Using PBEsol in CP2K, we will calculate the Fermi velocity of 13 crystals that contain copper one by one until we find one at 3.1 ×10⁵ m/s, allowing a deviation of 0.2 ×10⁵ m/s. These calculations start from structures that had already been relaxed with PBE. As a starting point, the known mean atomic mass of every candidate is listed in the table below.

```json
[
  {"candidate": "Al2CoCu", "structure": "P-6m2", "mean atomic mass (u)": 44.1},
  {"candidate": "CoCuC2", "structure": "Amm2", "mean atomic mass (u)": 36.6},
  {"candidate": "CuSbSe2", "structure": "R3m", "mean atomic mass (u)": 85.8},
  {"candidate": "CuO", "structure": "P4_2/mmc", "mean atomic mass (u)": 39.8},
  {"candidate": "CuAuSn2", "structure": "P-3m1", "mean atomic mass (u)": 124.5},
  {"candidate": "CuBiSe2", "structure": "R3m", "mean atomic mass (u)": 107.6},
  {"candidate": "CuAuSb2", "structure": "P-3m1", "mean atomic mass (u)": 126.0},
  {"candidate": "AlCuMo2", "structure": "P4/mmm", "mean atomic mass (u)": 70.6},
  {"candidate": "AlCuPt", "structure": "P3m1", "mean atomic mass (u)": 95.2},
  {"candidate": "InCuO2", "structure": "R3m", "mean atomic mass (u)": 52.6},
  {"candidate": "CoCuPt", "structure": "I4mm", "mean atomic mass (u)": 105.9},
  {"candidate": "CoCuPt2", "structure": "P-6m2", "mean atomic mass (u)": 128.2},
  {"candidate": "AlCuPt2", "structure": "P4/mmm", "mean atomic mass (u)": 120.2}
]
```

Here a trend helps: among crystals that contain copper, a higher mean atomic mass mostly goes with a higher Fermi velocity, according to earlier results. This guides which candidate to try next.

We begin with CuBiSe2. Its calculated Fermi velocity is 3.6 ×10⁵ m/s. Because the result is too high, we choose AlCuPt, whose mean atomic mass of 95.2 u is lower. Its result is 6.8 ×10⁵ m/s. The result for AlCuPt moved away from the target, against the rule of thumb. So mean atomic mass is not all that counts, and the search continues. Because the result is too high, we choose Al2CoCu, whose mean atomic mass of 44.1 u is lower. Its result is 3.7 ×10⁵ m/s. The value lies above the target. A crystal with a lower mean atomic mass is therefore next: CoCuC2, whose mean atomic mass is 36.6 u. It gives 2.4 ×10⁵ m/s. Next, we draw a straight line through the last two results. It meets the target near a mean atomic mass of 40.6 u, so we take CuO, the closest remaining candidate at 39.8 u, and get 3.0 ×10⁵ m/s. This crystal matches the target, which ends the search after five runs.